## Finding the share of Sb replaced by As that gives SrZn2Sb2 (P-3m1) a chosen lattice parameter a

This section looks for the share of Sb replaced by As at which SrZn2Sb2 (P-3m1) has a lattice parameter a of 4.4873 Å. A deviation of 0.0100 Å is allowed. The calculations use PBEsol in VASP. Results can be computed for 0, 16.7, 66.7, 83.3 and 100 %, but not for any other setting.

The search begins at 66.7 %. Here the result is 4.2857 Å. The first result is too low. It is not yet clear which way to go. To find out, a run at 16.7 % follows. It gives 4.4344 Å. The last step went the right way but not far enough. The next run is therefore at 0 %, further on. It gives 4.4836 Å. This value is close enough to 4.4873 Å. No further runs are needed.